A target electron affinity among films with (001) faces

Question: which of 10 films with (001) faces has an electron affinity of 5.7 eV, within 0.2 eV? The electron affinity is calculated with PBE in VASP 6.6.1, one candidate at a time.

From earlier calculations, the candidates have the following band gaps:

| candidate | crystal structure | film | band gap (eV) |
|---|---|---|---|
| Si3GeO8(001) | Immm | 9.2 Å | 2.08 |
| RbF(001) | rock salt | 11.5 Å | 4.84 |
| NaSb(001) | P2_1/c | 11.2 Å | 0.81 |
| TiO2(001) | P2_1/c | 5.0 Å | 2.81 |
| MgF2(001) | rutile | 7.7 Å | 5.89 |
| SnO2(001) | Pa-3 | 7.8 Å | 0.67 |
| MgH2(001) | rutile | 9.0 Å | 3.41 |
| Ga2O3(001) | C2/m | 11.4 Å | 0.99 |
| Si2Sn3O10(001) | – | 8 Å, Si at the surface | 0.41 |
| AgP2(001) | P2_1/c | 14.5 Å | 0.28 |

Since earlier results for films with (001) faces mostly pair a larger band gap with a smaller electron affinity, the search is guided by the band gap.

For MgF2(001), the first candidate, the electron affinity is 1.9 eV.

The value falls short of the target, so the choice moves to a smaller band gap. TiO2(001) (2.81 eV) gives 4.6 eV.

By a straight line through the last two points, the target lies near a band gap of 1.56 eV. Si3GeO8(001), with 2.08 eV, comes closest and gives 5.4 eV.

Since the value is too low, the next candidate has a smaller band gap: Ga2O3(001), with 0.99 eV. Result: 5.8 eV.

This crystal meets the target 5.7 eV, and the search ends.